Locating a crystal with a specified ionisation energy among films with (0001) faces

The aim is to find, among 16 films with (0001) faces, one with an ionisation energy of 5.86 eV within 0.20 eV. Candidates are calculated one by one using PBEsol in VASP 6.6.1. The band gap of each candidate is known from earlier calculations and is listed below.

| candidate | crystal structure | film | band gap (eV) |
|---|---|---|---|
| Sn3N4(0001) | P6_3/m | 6.9 Å | 0.2 |
| LaCl3(0001) | P6_3/m | 10.8 Å | 3.9 |
| GeO2(0001) | P3_121 | 9.5 Å | 3.5 |
| AlGaO3(0001) | R-3 | 4.4 Å | 2.8 |
| GaP(0001) | R-3m | 6.4 Å | 1.9 |
| Sc2O3(0001) | R-3c | 7.1 Å | 4.8 |
| LuF3(0001) | P-3c1 | 3.4 Å | 6.1 |
| ScIn3O6(0001) | – | 10 Å, Sc at the surface | 2.0 |
| CO2(0001) | P3_221 | 7.7 Å | 5.3 |
| Al2O3(0001) | P3_121 | 5.5 Å | 3.5 |
| Sr3GaN3(0001) | P6_3/m | 8.1 Å | 0.7 |
| Ga2Se3(0001) | P6_122 | 16.0 Å | 0.9 |
| Rb3Sb(0001) | P6_3/mmc | 16.7 Å | 0.2 |
| Te(0001) | – | 12 Å, Te at the surface | 0.2 |
| LiNbO3(0001) | R-3 | 14.2 Å | 4.0 |
| Ba9Al2GaN9(0001) | – | 8 Å, Al at the surface | 0.6 |

Among films with (0001) faces, a larger band gap has mostly gone with a higher ionisation energy in earlier results. The search uses this to decide which candidate to try.

The calculation for ScIn3O6(0001), the first candidate, yields an ionisation energy of 6.76 eV. Since the value is too high, Ga2Se3(0001) is tried next because of its smaller band gap of 0.9 eV. Its result is 5.81 eV. With this result inside the tolerance, the crystal sought has been found.